A target Debye temperature among crystals that contain tin

We screen 9 crystals that contain tin for a Debye temperature of 222.10 K, with a tolerance of 7.00 K. Each calculation uses PET-OMat-S in UPET 0.3.1 and treats a single candidate.

We list the candidates together with their known mean atomic masses.

\begin{tabular}{lrr}
\hline
candidate & structure & mean atomic mass (u) \\
\hline
HfTi2SnO8 & P2 & 43.41 \\
GeSn2C & P-4m2 & 80.52 \\
MnNi6Sn & Fm-3m & 65.73 \\
Si5Sn2 & R3m & 53.98 \\
CoAg2Sn2 & P-6m2 & 102.42 \\
Sc4Au4Ge3Sn & P-43m & 108.69 \\
CoCu2SnS4 & C2 & 54.12 \\
Mg4SnSe3S2 & R-3m & 51.70 \\
Cs2Rb2Au7Sn2 & R3m & 157.92 \\
\hline
\end{tabular}

The choice of candidates follows a trend in earlier results for crystals that contain tin. There, a higher mean atomic mass mostly comes with a lower Debye temperature. The search begins with Si5Sn2. Its Debye temperature is 379.22 K. The value lies above the target, so we move to a higher mean atomic mass. Sc4Au4Ge3Sn has 108.69 u and gives 247.64 K. Since the value is above the target, we try Cs2Rb2Au7Sn2, with a higher mean atomic mass of 157.92 u. This gives 119.47 K. A total of three runs did not yield the wanted crystal. The search rule, together with these results, points to a mean atomic mass between 108.69 u and 157.92 u. None of the untried candidates has a mean atomic mass within these bounds. The result closest to the target was that of Sc4Au4Ge3Sn, at 247.64 K.